Finding a crystal with the wanted work function among films that contain silicon

Among 12 films that contain silicon, we look for one with a work function of 5.147 eV, to within 0.040 eV. Each candidate is calculated in turn, with PBEsol in GPAW 26.7.0.

For reference, these are the mean nearest-neighbour distances of the candidates from earlier calculations.

```
candidate       crystal structure    film  mean nearest-neighbour distance (Å)
CoSi2(111)               fluorite   6.1 Å                                2.284
Ta3SiGe5(001)                  C2   6.7 Å                                2.648
NbWSi2Ge2(100)               C2/m  12.2 Å                                2.603
SiSn3(110)                  I-42d  11.2 Å                                2.728
Ti2Si3Ge(100)                  C2   6.3 Å                                2.542
Si3GeC2(010)                   Cc  15.2 Å                                1.962
ZrSiGe(110)                  F222   4.4 Å                                2.541
NiRuSi2(001)                 P2_1   9.1 Å                                2.357
TiCoSi(010)                  Pnma   3.7 Å                                2.333
MnCdCoSi(110)                P4mm   7.8 Å                                2.420
NbWSi4(100)                  C2/m   4.0 Å                                2.517
YMnSi(100)                 P4/nmm   9.7 Å                                2.514
```

For films that contain silicon, earlier results suggest a simple rule: a larger mean nearest-neighbour distance mostly means a smaller work function. We follow it here.

We begin with Ta3SiGe5(001), which gives 4.360 eV. Too low, so we move to a smaller mean nearest-neighbour distance and try CoSi2(111) (2.284 Å), which gives 5.154 eV. This is the crystal we were looking for, found after two runs.